**Matching the lattice parameter a of MoSeS (R3m) to a goal through the pressure**

Using PBE+D3(BJ) in VASP, we look for the pressure that brings the lattice parameter a of MoSeS (R3m) to 3.191 Å, with a tolerance of 0.002 Å. The available settings are limited to 0, 1, 2, 3 and 4 GPa.

We start at 0 GPa and get 3.216 Å.

Our current value is too high, and pressure usually shortens the lattice parameters. The search therefore moves to 2 GPa, which gives 3.199 Å.

From a straight line through the previous two runs, the estimate is about 2.9 GPa. The next run is at 3 GPa, as near to it as we can get, giving 3.191 Å.

This is close enough to the target, and no further runs are needed.